# The band gap of crystals that contain zinc compared with a target value

Using r2SCAN in VASP 6.6.1, we calculate the band gap of 10 crystals that contain zinc one by one until one reaches 2.2 eV, within 0.1 eV. The crystal structures were relaxed beforehand with PBE, a different method from the one used for the values here. Each candidate's mean atomic mass is known from the start and appears in the following table.

| candidate | structure | mean atomic mass (u) |
|---|---|---|
| Mg2ZnPbTe4 | R3m | 104 |
| MgZn5O6 | P-4m2 | 37 |
| ZnNiCu2 | P4/mmm | 63 |
| Zn3Sn2O5 | R3m | 51 |
| Mg3Zn2O5 | I4/mmm | 28 |
| MgZn2CdTe2Se2 | Cmm2 | 85 |
| ZnGeO2 | Pmn2_1 | 43 |
| Zn3TeSeS | P3m1 | 72 |
| MgZnSn2O6 | R3 | 42 |
| MgZnGe2O6 | C2/c | 33 |

Earlier data on crystals that contain zinc show a tendency that helps here. Those with a higher mean atomic mass mostly have a smaller band gap, and the next candidate is chosen accordingly.

We begin with MgZnSn2O6. Its band gap comes out as 2.4 eV. Since the result lies above the target, we turn to a crystal with a higher mean atomic mass. This is ZnGeO2, at 43 u, and it gives 2.2 eV. This crystal meets the target of 2.2 eV, and the search stops after two runs.